**Adjusting biaxial strain in the (001) plane to reach a target minimum direct gap in AlN (rock salt)**

We want the biaxial strain in the (001) plane at which AlN (rock salt) has a minimum direct gap of 5.363 eV, to within 0.010 eV. The runs below use vdW-DF3-opt1 in Quantum ESPRESSO. Keep in mind that the calculations are available at -0.5, 0, +0.5 and +1 % and at no other settings.

At 0 %, the result is 5.588 eV. Since the value is too high and one run says nothing about direction, we add a run at +1 %, which yields 5.363 eV. This falls inside the tolerance, so no further runs are needed. In total the search took two runs.